### Adjusting the biaxial strain in the (0001) plane to reach a required strain normal to the plane of MnRuAs (P-62m)

A strain normal to the plane of -3.8 %, within 0.4 %, is targeted for MnRuAs (P-62m) by varying the biaxial strain in the (0001) plane. All runs were made in GPAW 26.7.0 with PBEsol. Runs can only be performed at the following settings: -3, -1.5, +1.5 and +3 %.

At +1.5 %, a value of -1.8 % is obtained. The value so far is too high. Since a crystal that is stretched in a plane usually gets thinner across it, the next run uses +3 %, which gives -4.0 %. This falls within the tolerance, so the search is complete after two runs. Interpolating between the runs, a value of exactly -3.8 % is estimated at about +2.86 %.